Adjusting pressure to reach a chosen density of states near the Fermi level in TaNb2P3 (I4/mmm)

I wanted to find the pressure at which the density of states near the Fermi level of TaNb2P3 (I4/mmm) reaches 0.724 states/eV per atom, within 0.004 states/eV per atom, using AM05 calculations in SIESTA. The geometries come from a prior relaxation with PBEsol. Only the settings 0, 4, 8 and 12 GPa are open to me for calculations.

Starting point: 0 GPa, result 0.758 states/eV per atom.

Because the first result was too high at the extreme setting, only one side of the range is left to search. I took 4 GPa next and obtained 0.724 states/eV per atom. The result lies within the tolerance of the target, so no further runs are needed.